### The biaxial strain in the (100) plane at which Ta2WCN2 (Amm2) reaches a chosen volume per atom

At which biaxial strain in the (100) plane does the volume per atom of Ta2WCN2 (Amm2) reach 11.17 Å³, within 0.02 Å³? To answer this I ran calculations with PET-MAD-S 1.6 in UPET. As it stands, we can compute results at 0, +0.8, +1.6 and +2.4 % and at no other settings.

The calculation at 0 %, the first of the series, gave 10.72 Å³. It is known that stretching a crystal usually gives it more volume. As the value was too low, the next run used +1.6 %, and the result was 11.02 Å³. The last two runs, joined by a straight line, suggest about +2.40 %. At +2.4 %, the nearest setting available, the result was 11.16 Å³. As this is within the tolerance, no further runs were needed. The search took three runs in total.